Which of 12 crystals of three elements has a density of states near the Fermi level of 0.14 states/eV per atom, within 0.01 states/eV per atom, is settled here by calculating the candidates one after another with PBEsol+D3 in GPAW. Relaxed structures were taken from a prior step with PBE.

Listed below is the mean atomic mass of each candidate, which is already known.

| candidate | mean atomic mass (u) |
|---|---|
| Zn2PbBi (Pm) | 137 |
| AlInBi2 (Pmmm) | 140 |
| SiGe2Pb3 (P3m1) | 132 |
| Cd2AsCl (R-3m) | 84 |
| GePb2C (P3m1) | 125 |
| Cu2AgSn (P4/mmm) | 88 |
| InCuO2 (P4mm) | 53 |
| CaBe2Ge2 (P4/nmm) | 41 |
| InAgO2 (P4/mmm) | 64 |
| Cu3AuSn4 (P2/m) | 108 |
| LaHgTe2 (R-3m) | 149 |
| Si2GeC (P3m1) | 35 |

Earlier results for crystals of three elements show that those with a higher mean atomic mass mostly have a higher density of states near the Fermi level. This guides the choice among the candidates.

For InAgO2, the first candidate, the density of states near the Fermi level comes out as 0.22 states/eV per atom. To bring the value down, the next candidate is CaBe2Ge2, whose mean atomic mass is lower at 41 u. The result is 0.14 states/eV per atom. With this result inside the tolerance, the search among crystals ends after two runs.